## Mn6SnBi (P-6m2): setting the density by means of the biaxial strain in the (11-20) plane

To determine the biaxial strain in the (11-20) plane at which Mn6SnBi (P-6m2) attains a density of 9.823 g/cm³, within 0.020 g/cm³, a series of PBE calculations was carried out in the unnamed plane-wave code. Calculations are available only at -3, -2, -1 and 0 %, so the search is confined to these settings.

The value obtained at 0 %, the starting point, is 9.488 g/cm³. It is known that stretching a crystal usually lowers its density. As the result so far was too low, the search continued with −2 %, yielding 9.710 g/cm³. According to a linear estimate from the last two runs, the target lies near −3.0 %. At −3 %, the nearest setting available, the calculation yields 9.810 g/cm³. That result falls within the tolerance, which brought the search to an end.